Setting the uniaxial stress of Sr2ZrTiO6 (I4/m) by strain along [001] under uniaxial stress

The target is a uniaxial stress of -2.733 GPa for Sr2ZrTiO6 (I4/m), within 0.300 GPa. To find the strain along [001] under uniaxial stress that gives it, runs with PET-MAD-S 1.6 in UPET were made. Runs are restricted to -1, -0.5, +0.5 and +1 %, and no intermediate settings can be computed.

With the first setting, +0.5 %, the value is 1.264 GPa. Because more stretching needs more tensile stress, a value that is too high calls for a move toward -1 %. The run there gives -2.891 GPa. This lies within the tolerance, and the search ends here.